### Tuning the mean nearest-neighbour distance of CdHgS2 (P-4m2) by biaxial strain in the (001) plane

We look for the biaxial strain in the (001) plane at which the mean nearest-neighbour distance of CdHgS2 (P-4m2) reaches 2.518 Å, within 0.002 Å, using Stillinger-Weber in LAMMPS 22 Jul 2025. Runs can only be done at -2.25, -1.5, -0.75 and 0 %.

The first run, at -2.25 %, gives 2.508 Å.

The value so far is too low. Since stretching a crystal usually moves its atoms apart, the next run uses -1.5 %, which gives 2.515 Å.

That moved toward the target without reaching it. Further on, -0.75 % gives 2.523 Å.

Neither -1.5 % nor -0.75 %, which are neighbours among the available settings, gives a result within the tolerance, although 2.518 Å lies between the two. Of these, -1.5 % is closer, with 2.515 Å. A linear estimate places the target near -1.22 %.